# Biaxial strain in the (001) plane required for a given lattice thermal conductivity at 300 K of LiGeBO4 (I-4)

For LiGeBO4 (I-4), the biaxial strain in the (001) plane is varied until the lattice thermal conductivity at 300 K equals 21.15 W/(m K) within 0.20 W/(m K). Each run uses PBEsol in VASP. Only the settings -0.8, 0, +0.8 and +1.6 % are accessible to the calculations.

At 0 %, the first calculation yields 19.42 W/(m K).

The value is too low. With a single run the direction is unknown, so a second run follows at -0.8 %, giving 21.05 W/(m K).

This meets the target of 21.15 W/(m K) within the tolerance, and the search is complete after two runs.